### Tuning the volume per atom of TiO2 (P3_221) by biaxial strain in the (0001) plane

For TiO2 (P3_221), the biaxial strain in the (0001) plane is sought at which the volume per atom equals 19.70 Å³ to within 0.02 Å³. The runs use PET-OMAD-S in UPET. Calculations can be done at -1.6, -0.8, 0, +0.8 and +1.6 % and at no other setting.

Starting at +1.6 %, the result is 19.81 Å³.

It is known that stretching a crystal usually gives it more volume. With the current value too high, the search continues at 0 %, which yields 19.60 Å³.

A linear estimate from the last two runs puts the target at about +0.76 %. The nearest available setting, +0.8 %, gives 19.70 Å³.

This is within the tolerance, and the search ends.